Search over biaxial strain in the (100) plane for a target minimum direct gap of Al3Ga3Sb4As2 (Cm)

The aim was to find the biaxial strain in the (100) plane at which the minimum direct gap of Al3Ga3Sb4As2 (Cm) reached 0.161 eV, within 0.010 eV. This was answered with PBEsol calculations in GPAW. No runs were possible between or beyond the listed settings, which were -2.4, -1.6, -0.8 and 0 %.

The first run, at 0 %, gave 0.420 eV. With the first run already at the end of the available settings and its result too high, only one side was left to search. The run at -1.6 % followed and gave 0.265 eV. From the last two runs, a linear estimate pointed to about -2.67 %. At -2.4 %, the nearest setting available, the result was 0.165 eV. This was within the tolerance, and the search ended after three runs.